Calculations with r2SCAN in VASP, done for one candidate at a time, are used to find which of 12 crystals that contain scandium has an effective electron mass of 0.560 mₑ, within 0.010 mₑ.

Known values of band gap, from earlier calculations, are collected in the table below for all candidates.

| candidate | structure | band gap (eV) |
|---|---|---|
| ScTaN2O | Cmmm | 1.8 |
| Sc3Zn2AlO8 | R-3m | 3.9 |
| ScZn2Al2InO8 | C2/m | 3.3 |
| YSc2InN4 | Pmm2 | 1.2 |
| BaSc2ZrO6 | P4/mmm | 1.6 |
| Ba4Y2ScSbSe10 | Cm | 1.4 |
| ScGa2InN4 | P2/m | 1.3 |
| Y2ScInN4 | P2/m | 1.2 |
| Y2ScInO6 | R3 | 4.5 |
| Sc5InN6 | Cm | 1.5 |
| CsNa2ScF6 | I4/m | 5.8 |
| ScAg2AsS4 | P2/m | 0.4 |

Guiding the choice is a trend seen in earlier results for crystals that contain scandium: a larger band gap mostly goes with a larger effective electron mass.

For BaSc2ZrO6, the first candidate, the result is 0.838 mₑ.

For ScAg2AsS4, chosen for its smaller band gap of 0.4 eV after a result that was too high, the calculation gives 0.201 mₑ.

For Sc5InN6, chosen for its larger band gap of 1.5 eV after a result that was too low, the calculation gives 0.559 mₑ.

This is the crystal that was looked for, and the search ends here.